**Finding the share of In replaced by Ga at which InSb (zinc blende) reaches a target volume per atom**

To locate the share of In replaced by Ga at which InSb (zinc blende) attains a volume per atom of 31.332 Å³ within 0.300 Å³, we performed PET-OMAD-S calculations in UPET 0.3.1 at several settings. Only the settings 0, 25, 50, 75 and 100 % are admissible in the runs, which means that the search proceeds over these values alone.

A first calculation at 75 % gives a value of 30.000 Å³.
The first value is below the target, and to learn which direction to take, we perform a second run at 50 %, where the result is 31.509 Å³.
This lies within the tolerance around the target of 31.332 Å³, so the search ends here after two runs.